I looked for an estimated Vickers hardness of 8.60 GPa, within 0.20 GPa, among 13 crystals that contain arsenic. Each candidate was calculated in turn, using PBEsol in the unnamed code.

Earlier calculations give the bulk modulus for each candidate:

```
candidate,structure,bulk modulus (GPa)
Al4In2Sb4AsP,Cm,54
Ga2InAs3,I-4m2,63
Al2Ga4As3P3,P3m1,77
Ga4As3P,Amm2,73
In7Sb3As4,R3m,49
In5SbAsP3,R3m,58
Al3GaInAs5,R3m,68
AlGa3In2As6,C222,65
AlIn3Sb3As,R3m,47
In6SbAs4P,Cm,54
Al3B2AsP4,R3m,98
AlGa5As2P4,Cm,80
Ga3In3Sb2As4,Cm,55
```

Among crystals that contain arsenic, a higher bulk modulus mostly goes with a higher estimated Vickers hardness. That guides the choice here.

The first candidate was In6SbAs4P. Its estimated Vickers hardness came out at 3.75 GPa. That is too low, so I picked a crystal with a higher bulk modulus: AlGa5As2P4, at 80 GPa. It gave 7.32 GPa. Too low. Next was Al3B2AsP4, with a higher bulk modulus of 98 GPa. The result was 8.64 GPa. That matches 8.60 GPa within the tolerance. This is the one. It took three runs.